This entry follows a search through 12 crystals of space group P6_3/mmc for a Young's modulus of 468.40 GPa, within 20.00 GPa. Each candidate is calculated in turn with PET-MAD-S 1.6, using UPET 0.3.1.

Earlier calculations give the volume per atom of each candidate, listed below.

| candidate | volume per atom (Å³) |
|---|---|
| NaBr | 32.205 |
| MoB2 | 9.143 |
| Ta4SiC3 | 12.312 |
| Cs2Te | 47.411 |
| TaMo2N3 | 10.277 |
| Cs2S | 38.096 |
| YN | 17.169 |
| Cs2Se | 40.954 |
| Zr2RuSi | 19.121 |
| BaAgAs | 27.779 |
| AlW3C2 | 12.357 |
| CaCuN | 13.384 |

Earlier results for crystals of space group P6_3/mmc show that those with a larger volume per atom mostly have a lower Young's modulus. This helps decide which candidate to try next. A first calculation for Cs2Se gives a Young's modulus of 19.55 GPa. That is too low, so next comes a crystal with a smaller volume per atom: MoB2, at 9.143 Å³. It gives 472.16 GPa. That matches the target of 468.40 GPa, so the search ends here.